### Biaxial strain in the (0001) plane needed for a given density in MgZnO2 (R-3m)

The question here is at which biaxial strain in the (0001) plane the density of MgZnO2 (R-3m) reaches 5.43 g/cm³, within 0.02 g/cm³. It is answered with rigid-ion Morse calculations in LAMMPS 22 Jul 2025. For this question the available runs cover 0, +1.5, +3 and +4.5 % only.

The search begins at +4.5 %, where the result is 5.12 g/cm³. So far the result is too low. It is known that stretching a crystal usually lowers its density, so +1.5 % is the natural next step, and it gives 5.33 g/cm³.

A straight line through the last two runs reaches the target at about +0.1 %. The nearest available setting is 0 %, which gives 5.44 g/cm³. The value is close enough to the target of 5.43 g/cm³, which ends the search after three runs.